### Biaxial strain in the (0001) plane as a control on the mean nearest-neighbour distance of SiO2 (P6_222)

Using SevenNet-0 in SevenNet 0.13.0, we look for the biaxial strain in the (0001) plane that brings the mean nearest-neighbour distance of SiO2 (P6_222) to 1.6223 Å, allowing a tolerance of 0.0005 Å. Calculations are available only at the following settings: -1.2, 0, +1.2 and +2.4 %.

Starting at −1.2 %, the result is 1.6195 Å.

The current value is too low, and the physics offers a clear guide here: stretching a crystal usually moves its atoms apart. Following this, the search turns to +1.2 %, where the value is 1.6260 Å.

A straight line through the last two runs reaches the target at about −0.2 %. The nearest available setting is 0 %, which gives 1.6226 Å.

This meets the target of 1.6223 Å within the tolerance, which concludes the search after three runs.